Tuning the density of Mg2SiSnN4 (I-4) by biaxial strain in the (100) plane

This memo reports a search for the biaxial strain in the (100) plane at which Mg2SiSnN4 (I-4) has a density of 4.22 g/cm³, to within 0.01 g/cm³. All runs use PBE in VASP 6.6.1. Only the following settings can be checked: -1.5, -0.75, 0, +0.75 and +1.5 %.

Run 1 was made at +0.75 % and gave 4.15 g/cm³.

At this stage the value is too low. Given that stretching a crystal usually lowers its density, −0.75 % is the setting to try. It returns 4.22 g/cm³. Since this is within tolerance, the search ends after two runs.